Calculations with PBEsol in Quantum ESPRESSO are used to find out at which thickness of a film with (0001) faces the surface energy of Nb3Te4 (P6_3/m) equals 0.893 J/m², within 0.020 J/m². Only the following settings are available for runs: 3.6, 5.4, 7.2 and 9 Å.

The first run, at 9 Å, gives 1.016 J/m². The result at the extreme setting exceeds the target, which leaves settings on a single side. Of these, 5.4 Å is the next to run, and it returns 0.879 J/m². This result is close enough to the target of 0.893 J/m², and we stop here after two runs.